### Selection of crystals of space group P-3m1 with a given volume per atom

The aim is to find, among 14 crystals of space group P-3m1, one with a volume per atom of 11.01 Å³ within 0.70 Å³. Candidates are calculated one after the other with r2SCAN+rVV10 in VASP. The known mean atomic mass of the candidates is as follows.

| candidate | mean atomic mass (u) |
|---|---|
| BeS | 20.5 |
| ZrMoN2 | 53.8 |
| Ga2Fe2O5 | 36.8 |
| BeSe | 44.0 |
| MnH2O2 | 17.8 |
| BaMg2Sb2 | 85.9 |
| Zr2P2S | 55.3 |
| Ga2Ge2Te5 | 102.5 |
| BeTe | 68.3 |
| AlNi | 42.8 |
| GeSnTe4 | 117.0 |
| ReSeS | 99.1 |
| HfTiS4 | 59.1 |
| AlBP2 | 24.9 |

Earlier results for crystals of space group P-3m1 show that those with a higher mean atomic mass mostly have a larger volume per atom. This trend guides the choice of candidates. For the first candidate, GeSnTe4, the volume per atom comes out as 29.00 Å³. The result exceeds the target. The next candidate therefore has a lower mean atomic mass: AlNi (42.8 u), which gives 12.50 Å³. A linear estimate from the last two results places the target near a mean atomic mass of 36.1 u. The closest remaining candidate is Ga2Fe2O5, at 36.8 u, with 10.86 Å³. With a result inside the tolerance, this is the crystal sought, found after three runs.